Calculations with PBE+D3(BJ) in GPAW are used to determine the pressure at which the lattice parameter c of ReW2MoS8 (P3m1) comes to 23.601 Å, within a tolerance of 0.060 Å. The calculations, however, can only be carried out at 0, 2, 4 and 8 GPa, and at no other settings.

A first calculation at 0 GPa returns 24.048 Å. The result up to this point is too high. It is known that pressure usually shortens the lattice parameters, so the setting has to be shifted accordingly, and with 2 GPa the calculation gives 23.568 Å. That is within the tolerance around the target of 23.601 Å, which brings the search to an end.